# The volume per atom of YAl3Ni (Pnma) as a function of strain along [010] under uniaxial stress

The aim was to find the strain along [010] under uniaxial stress at which the volume per atom of YAl3Ni (Pnma) came to 17.25 Å³, within 0.01 Å³. The runs used r2SCAN in VASP. Only a fixed set of settings was available for the simulations: -0.75, 0, +0.75 and +1.5 %.

Starting at 0 %, the calculation returned 17.32 Å³.

The value so far was too high. Since stretching a crystal usually gives it more volume, the next run used -0.75 %, which gave 17.25 Å³.

The value was within the tolerance of the target, which ended the search after two runs.